Target: a Fermi velocity of 14.2 ×10⁵ m/s ± 0.4 ×10⁵ m/s, sought among 10 crystals with the fcc structure. Each candidate is a separate PBE+D3(BJ) calculation in VASP 6.6.1. Earlier calculations give the following values of volume per atom for the candidates:

| candidate | volume per atom (Å³) |
|---|---|
| Sn | 26.805 |
| Al | 15.777 |
| Rb | 85.742 |
| K | 68.955 |
| Ag | 16.856 |
| Cu | 11.358 |
| Ca | 40.165 |
| Ba | 60.568 |
| Tl | 29.314 |
| Cs | 110.680 |

Earlier results for crystals with the fcc structure show that those with a larger volume per atom mostly have a lower Fermi velocity, and this guided the choice of candidates. The first candidate is Tl, with a Fermi velocity of 10.6 ×10⁵ m/s. The value is below the target, so Al is chosen for its smaller volume per atom of 15.777 Å³. Its result is 14.3 ×10⁵ m/s. This crystal meets the target within the tolerance, and the search finished after two runs.